This brief searches 14 films with (001) faces for an ionisation energy of 4.78 eV within 0.10 eV. Candidates are calculated one by one with LDA in CP2K. Structures come from an earlier relaxation with PBE.

The band gap of each candidate, from earlier calculations, is listed below.

| candidate | crystal structure | film | band gap (eV) |
|---|---|---|---|
| KIO4(001) | I4_1/a | 9.7 Å | 2.6 |
| TiO2(001) | C2/m | 19.0 Å | 2.4 |
| Sc2AlN3(001) | Immm | 13.9 Å | 0.6 |
| NaVO3(001) | C2/c | 5.6 Å | 3.0 |
| Sc4InN5(001) | I4/m | 6.8 Å | 1.1 |
| Si(001) | Ia-3 | 10.0 Å, H-capped | 0.4 |
| MgSiO3(001) | C2/m | 22.2 Å | 2.4 |
| ZrO2(001) | I4_1/amd | 13.5 Å | 2.9 |
| MgGeO3(001) | C2/m | 5.9 Å | 2.1 |
| La2SO6(001) | C2/c | 12.1 Å | 4.0 |
| PbSeO3(001) | P2_1/m | 6.4 Å | 3.6 |
| Ge(001) | P4_32_12 | 7.1 Å, H-capped | 1.4 |
| ZrTiO4(001) | P2/c | 7.7 Å | 2.3 |
| CaZnF4(001) | I4_1/a | 11.2 Å | 4.7 |

Earlier results suggest that, within films with (001) faces, the ionisation energy is mostly higher where the band gap is larger. This informs the next choice.

Candidate one is MgSiO3(001): 6.40 eV.

That is too high. The next candidate has a smaller band gap: Ge(001) (1.4 eV), which gives 4.83 eV.

The search ends with this crystal, which meets the target after two runs.